The question was which of 12 crystals of two elements has a density of 5.73 g/cm³, within 0.30 g/cm³. I calculated the density one candidate at a time with r2SCAN in VASP.

The mean atomic mass was already known for every candidate, as listed below.

```
candidate,structure,mean atomic mass (u)
NbAl,Cmme,59.94
MoN2,P-6m2,41.32
MnB2,P6/mmm,25.52
CaZn5,P6/mmm,61.16
Ba3Ge4,Cmmm,100.36
TaCu,CsCl type,122.25
CoRh,CsCl type,80.92
WP2,Pa-3,81.93
Ga2Te3,Cc,104.45
AuSn,rock salt,157.84
AuPd2,fluorite,136.60
Hf2Ir,I4/mcm,183.07
```

To choose, I relied on what earlier results show for crystals of two elements: where the mean atomic mass is higher, the density is mostly higher too.

Hf2Ir came first and gave 15.39 g/cm³. To bring the value down, I chose NbAl, with a lower mean atomic mass of 59.94 u, and it gave 5.90 g/cm³. That matches the target of 5.73 g/cm³, so the search among the crystals ended here after two runs.